Finding the biaxial strain in the (001) plane at which VAlFe2 (Heusler) reaches a target mean nearest-neighbour distance

Using VASP with r2SCAN, we search for the biaxial strain in the (001) plane that gives VAlFe2 (Heusler) a mean nearest-neighbour distance of 2.4613 Å, accepting any result within 0.0010 Å of this value. Only the settings -1, -0.5, 0, +0.5 and +1 % are admissible in the runs, which means that the search proceeds over these values alone.

Starting at -1 %, we obtain 2.4384 Å. As the current result is too low and stretching a crystal usually moves its atoms apart, the search continues on the side this indicates, with 0 %. That run gives 2.4498 Å.

Fitting a straight line to the last two results suggests a setting of about +1.01 %. The run at +1 %, which is closest to this estimate, gives 2.4619 Å. This lies within the tolerance around the target of 2.4613 Å, so the search ends here after three runs.

All calculations made in the course of this search appear in the table below, in the order in which they were run.

```
strain (%),mean nearest-neighbour distance (Å)
-1,2.4384
0,2.4498
1,2.4619
```